The aim of this part was to find the pressure at which the density of In2Ag2Si (Cm) reached 8.99 g/cm³, within 0.06 g/cm³. To answer this, calculations were run with LDA in SIESTA 5.4.2. The only settings at which runs could be carried out were 0, 4, 8 and 16 GPa.

The search began at 4 GPa, with a result of 8.73 g/cm³. At this point the value was too low. From physics, pressure raises the density. Following this, 16 GPa was run next and gave 9.54 g/cm³. A linear estimate from the last two runs put the target at about 7.9 GPa. The closest setting available was 8 GPa, and the run there gave 9.03 g/cm³. This was within the tolerance of the target, so the search ended.